## Setting the pressure of Sn (fcc) by volume per atom

We need the volume per atom that brings the pressure of Sn (fcc) to -2.6 GPa, within 0.5 GPa. Runs are made with RPBE in the unnamed plane-wave code. The calculations cover 25.436, 27.747, 28.903, 30.059 and 31.215 Å³. No other settings are available.

We begin at 27.747 Å³ and get 1.8 GPa. The value so far is too high. Since a smaller volume means a higher pressure, the next setting is 28.903 Å³. It gives 0.0 GPa. By a straight line through the last two results, the target lies at about 30.6 Å³. Closest setting: 30.059 Å³. It gives -1.5 GPa. A linear estimate puts the target near 30.9 Å³. The run at 31.215 Å³, the nearest available, gives -2.7 GPa. The target was -2.6 GPa. This result is within the tolerance, so the search stops.